**Screening crystals that contain tellurium by density**

Among 12 crystals that contain tellurium, we search for one whose density is 7.76 g/cm³ within 0.10 g/cm³. The candidates are calculated one by one with r2SCAN, using VASP 6.6.1. Below are the candidates together with their known mean atomic mass.

```
candidate           mean atomic mass (u)
MnPbTeS (R3m)                     105.45
Hg2TeS (I-42d)                    140.21
Zn5Te2Se2S (Imm2)                  77.21
CdPb3Te4 (I4/mmm)                 155.55
FeTeSe (Pmn2_1)                    87.47
FePdTe2 (P-3m1)                   104.37
MgZnCd2Hg2Te6 (C2)                123.44
Ge3Sn2Te3S2 (Cm)                   90.22
Zn3Cd2TeS4 (R3m)                   67.68
SrPbTe2 (R-3m)                    137.50
Rb2TeBr6 (Fm-3m)                   86.44
Ag4TeSe (Pc)                      106.34
```

In crystals that contain tellurium, as earlier results show, the density is mostly higher when the mean atomic mass is higher. This served as our guide in the search.

1. For MnPbTeS, the first candidate, the calculated density is 6.88 g/cm³.
2. The last result falls short, so we go to MgZnCd2Hg2Te6, where the mean atomic mass is higher (123.44 u). The calculation gives 6.05 g/cm³.
3. Against expectation, MgZnCd2Hg2Te6 took us further from the target. The mean atomic mass is clearly not the only factor, so we keep searching. To bring the value up, we take CdPb3Te4, which has a higher mean atomic mass (155.55 u). This gives 7.77 g/cm³.

This crystal therefore meets the requirement, which completes the search after three runs.